The target is an effective hole mass of 0.89 mₑ, within 0.03 mₑ. There are 9 crystals with the Heusler structure to choose from. Each is calculated in turn with PBEsol in VASP.

Earlier calculations give the band gap of each candidate. The table lists these values.

```
candidate  band gap (eV)
NaLi2As              1.1
KLi2Sb               1.4
NaLi2Sb              0.7
CsNa2Sb              0.7
Cs2HgSe              1.7
CsNa2As              0.6
NaLi2Bi              0.4
Cs2BrF               4.8
NaLi2P               1.4
```

For crystals with the Heusler structure, earlier results link the band gap and the effective hole mass. A larger band gap mostly means a larger effective hole mass. The choice of candidates follows this rule.

The search begins with Cs2BrF. Its effective hole mass is 2.07 mₑ.

This is too high, so the next candidate has a smaller band gap: KLi2Sb, with 1.4 eV. It gives 0.23 mₑ.

This is under the target. Next is Cs2HgSe, with a larger band gap of 1.7 eV. The result is 0.87 mₑ.

This matches the target of 0.89 mₑ. The search stops with this crystal.